For Sn8Te2Se3S3 (Pm), the strain along [100] under uniaxial stress was sought at which the uniaxial stress equalled -0.32 GPa to within 0.07 GPa. The uniaxial stress was calculated with rev-vdW-DF2 using VASP. Runs were possible only at the following settings: -3, -1.5, +1.5 and +3 %.

The first run, at +1.5 %, gave 0.32 GPa. The current value was too high, and because more stretching needs more tensile stress, the search turned to the side this implied. At -1.5 % the result was -0.36 GPa. This met the target of -0.32 GPa within the tolerance, and no further runs were made.